This memo describes a search for the strain along [110] under uniaxial stress at which Cs2PdI6 (Fm-3m) has a uniaxial stress of 0.206 GPa, with a tolerance of 0.030 GPa. The calculations use PBEsol in the unnamed plane-wave code. Calculations are available only at the following settings: -2, -1, +1 and +2 %.

The search begins at +1 %, which gives 0.090 GPa. The value so far is too low. Since more stretching needs more tensile stress, the next run uses +2 %, which gives 0.221 GPa. The result is close enough to the target, and the search stops after two runs. For reference, interpolation between the runs gives about +1.89 % as the setting for exactly 0.206 GPa.